The task is to find, among 11 crystals that contain selenium, one with a band gap of 0.36 eV to within 0.05 eV. Candidates are calculated one by one with HSEsol in VASP. The crystal structures had previously been relaxed with r2SCAN+D3(BJ). Each candidate's mean atomic mass, known beforehand, is given in the table below.

```
candidate     structure  mean atomic mass (u)
GaSe               C2/m                    74
MoTeSe           Pmn2_1                   101
Sc2Sb2Te3Se3         Pm                    95
Hf2Sn2Se3S5          Pm                    83
Bi4Te3Se3          C2/m                   146
ZnSiSe3             R-3                    66
Bi5SbTe7Se2        P3m1                   148
Ta2MoSe4S2         P3m1                    93
Sb4Te5Se             Cm                   120
ZrSe2          P4_2/nmc                    83
Mo2Se3S          Pmn2_1                    77
```

Earlier results for crystals that contain selenium show that those with a higher mean atomic mass mostly have a smaller band gap. This guides the choice of candidate.

The search begins with Sb4Te5Se, which gives 0.50 eV.

The value lies above the target, so Bi4Te3Se3, whose mean atomic mass of 146 u is higher, is calculated next, giving 0.65 eV.

Against expectation, the result for Bi4Te3Se3 is further off, and the mean atomic mass alone cannot be relied upon. With the result above the target, Bi5SbTe7Se2 follows, having a mean atomic mass of 148 u, which is higher. Its result is 0.33 eV.

As the value meets the target of 0.36 eV within the tolerance, the search ends with this crystal.